## Dependence of the volume per atom of NbWTeS3 (P3m1) on biaxial strain in the (0001) plane

For NbWTeS3 (P3m1), the biaxial strain in the (0001) plane is sought that gives a volume per atom of 19.582 Å³, with a tolerance of 0.030 Å³. All runs use PBE+D3(BJ) in the unnamed code. The available settings are limited to 0, +0.8, +1.6 and +2.4 %, and each run uses one of these.

First setting: +2.4 %. Result: 19.821 Å³.
At this stage the result is too high, and stretching a crystal usually gives it more volume. Setting +0.8 % is therefore run next. It gives 19.411 Å³.
On a linear estimate the target lies at about +1.47 %. Of the settings available, +1.6 % is nearest. It gives 19.596 Å³.
With this result inside the tolerance, the search is concluded.

For reference, the complete set of runs is given below in the order of execution.

```
strain (%)	volume per atom (Å³)
2.4	19.821
0.8	19.411
1.6	19.596
```